For SrCd4Ir (Pmma), I look for the biaxial strain in the (001) plane that brings the mean nearest-neighbour distance to 2.8006 Å, with a tolerance of 0.0009 Å. Each run is a PBEsol calculation in CP2K. The settings at which I am able to carry out runs are -1.5, 0, +1.5 and +3 %.

I start with a run at 0 % and obtain 2.7866 Å. My result is too low at this point. Since stretching a crystal usually moves its atoms apart, the next setting should be +1.5 %. It gives 2.7930 Å. From the last two runs, a straight line suggests about +3.3 %. I take +3 %, the nearest available setting, which gives 2.8005 Å. With this I have reached 2.8006 Å within the tolerance, after three runs in all.